Which of 17 crystals that contain tin has a mean nearest-neighbour distance of 1.922 Å, within 0.030 Å? The mean nearest-neighbour distance is calculated with r2SCAN+D3(BJ) in VASP, one candidate at a time. Known values of the mean atomic mass are given for all candidates in the following table.

```
candidate           mean atomic mass (u)
HfSnSe2S2 (P-3m1)                     87
NbSn3Se3S5 (P3m1)                     71
Sn3Se5S (P31m)                        87
Sn2TeSe3 (P3m1)                      100
ZnSnTeSe (P-6m2)                      98
SnSeS (P2/m)                          77
PtSnSe2S2 (P2/m)                      89
TiSnSe2S2 (P3m1)                      65
Sn2SeS3 (P-1)                         69
MgSnO2 (P4mm)                         44
Hf2Sn2TeSe4S3 (Pm)                    95
TaWSn2S8 (Pmm2)                       72
Ge3SnO8 (Cmmm)                        39
GeSnBi4Te8 (Cm)                      146
Zr2Sn3Se10 (C2/m)                     89
PtSnSe3S (Pm)                         97
Ti2Sn3Se10 (C2/m)                     83
```

The choice is guided by earlier results for crystals that contain tin, in which the mean nearest-neighbour distance is mostly larger where the mean atomic mass is higher.

For TaWSn2S8, the first candidate, a mean nearest-neighbour distance of 2.469 Å is calculated.

Too high a value calls for a lower mean atomic mass, and Ge3SnO8, with 39 u, is calculated next, yielding 1.905 Å.

This crystal is accordingly taken as the one that was looked for, and no further crystals are examined.